Calculations with PBE in GPAW 26.7.0 were used to find which of 15 crystals that contain cadmium has a minimum direct gap of 1.388 eV, within 0.100 eV. We calculated one candidate at a time. The calculations used structures that had previously been relaxed with PBEsol. For all candidates, the mean atomic mass is known in advance, as listed below.

| candidate | mean atomic mass (u) |
|---|---|
| Cd4HgTe5 (Imm2) | 128.8 |
| Cd2HgTe3 (I-4m2) | 134.7 |
| CdPbS2O6 (Pm) | 48.0 |
| Zn3CdSe4 (Pm) | 78.1 |
| MgZnCdO3 (P3m1) | 41.7 |
| CdPbSe2O6 (Pm) | 57.4 |
| Cs2CdPbCl6 (P4/mmm) | 79.8 |
| ZnCd2Te3 (Imm2) | 112.2 |
| CdPbTe2O6 (Pm) | 67.1 |
| BaCd2P2 (P-3m1) | 84.8 |
| Cd6HgPbSe8 (Pm) | 107.1 |
| Mg2ZnCdTe4 (Pm) | 92.1 |
| MgCd2S3 (Pmn2_1) | 57.6 |
| ZnBe2Cd3Se6 (P1) | 74.5 |
| Nb2Cd2O7 (Fd-3m) | 47.5 |

Earlier results for crystals that contain cadmium show that those with a higher mean atomic mass mostly have a smaller minimum direct gap. This trend guides the choice of candidates.

The first calculation, for Cs2CdPbCl6, gave 2.380 eV. Since the value was above the target, we chose a crystal with a higher mean atomic mass. The choice was ZnCd2Te3, at 112.2 u, which gave 0.868 eV. A linear estimate from the last two results places the target near a mean atomic mass of 101.1 u. The closest remaining candidate is Cd6HgPbSe8 (107.1 u), which gave 0.854 eV. Contrary to the rule of thumb, Cd6HgPbSe8 moved the result away from the target. Factors other than the mean atomic mass must also play a part. Since the value was below the target, we chose a crystal with a lower mean atomic mass. The choice was Mg2ZnCdTe4, at 92.1 u, which gave 1.331 eV. It is therefore the crystal that was looked for. The search required four runs.